A crystal with a chosen effective electron mass from among crystals of space group Cm

This section follows a search among 9 crystals of space group Cm for an effective electron mass of 0.06 mₑ, within 0.01 mₑ, in which the candidates are calculated one at a time with r2SCAN in VASP 6.6.1. Before these calculations were made, the structures had been relaxed with a different method, PBEsol. Earlier calculations provide the minimum direct gap for every candidate, as collected below.

```
candidate    minimum direct gap (eV)
ScAl2InN4                       2.90
AlIn2BN4                        1.03
AlGa2BN4                        3.24
Si3PbC4                         1.88
YGa2N3                          1.69
GaInN2                          1.12
Ga2In4As3P3                     0.66
Ga2BiN3                         0.97
Al3GaSb3P                       0.80
```

The candidates are chosen with a rule drawn from earlier results for crystals of space group Cm, in which those with a larger minimum direct gap have mostly shown a larger effective electron mass. For the first candidate, Si3PbC4, the effective electron mass is found to be 0.46 mₑ. As the last result is too high, we move to Al3GaSb3P, whose minimum direct gap is smaller at 0.80 eV, and obtain 0.13 mₑ. Being too high, this points towards a smaller minimum direct gap. The candidate Ga2In4As3P3, with a minimum direct gap of 0.66 eV, gives 0.06 mₑ. That agrees with 0.06 mₑ within the tolerance, so this crystal is the one we were looking for.